### Tuning the density of TaNbC2 (P-6) by varying the pressure

The task is to find the pressure at which TaNbC2 (P-6) has a density of 9.96 g/cm³, within 0.02 g/cm³. For this, calculations are made with RPBE in GPAW 26.7.0. Runs are restricted to a fixed set of settings, namely 0, 2.5, 5, 7.5 and 10 GPa.

To begin with, a calculation is made at 10 GPa. It gives 10.38 g/cm³. So far the result is too high. It is known that pressure raises the density. Accordingly, 5 GPa is tried next, and 10.18 g/cm³ is obtained. By a linear estimate through the last two points, about −0.5 GPa would be needed. The run is therefore made at 0 GPa, the nearest available setting, and gives 9.97 g/cm³. The required accuracy has been reached, and the search is finished with three runs.